Which of 10 films with (100) faces that contain molybdenum has a surface energy of 3.051 J/m², within 0.080 J/m²? The surface energy is calculated with PBE in Quantum ESPRESSO 7.5, one candidate at a time. The table lists the mean nearest-neighbour distance for each candidate, taken from earlier calculations.

```
candidate        crystal structure    film  mean nearest-neighbour distance (Å)
NbMo(100)                     Cmmm   6.5 Å                               2.6467
CoMo2S4(100)                  C2/m  11.3 Å                               2.2796
MoP2(100)                     C2/m  11.2 Å                               2.4137
NbPd2MoSi2(100)             Pmn2_1   7.4 Å                               2.4505
RbRuMoAs2(100)               I-4m2   7.8 Å                               2.7144
WMo4(100)                     C2/m   6.5 Å                               2.6094
W2MoSi6(100)                  C2/m  17.8 Å                               2.5434
RuMoN2(100)                   Pnnm   9.9 Å                               2.0177
WMoSi4(100)                   C2/m   3.9 Å                               2.5091
NiMo(100)                   P4/nmm  11.0 Å                               2.4939
```

The choice draws on earlier results for films with (100) faces that contain molybdenum: there, a larger mean nearest-neighbour distance usually comes with a higher surface energy. The first run, on NiMo(100), yields 2.371 J/m². Since the result lies below the target, NbMo(100) comes next, with a larger mean nearest-neighbour distance of 2.6467 Å. Its value is 3.148 J/m². A linear estimate gives a mean nearest-neighbour distance of about 2.6276 Å for the target. Among those left, WMo4(100) with 2.6094 Å is closest, and its value is 3.080 J/m². This crystal is the one sought, and the search ends.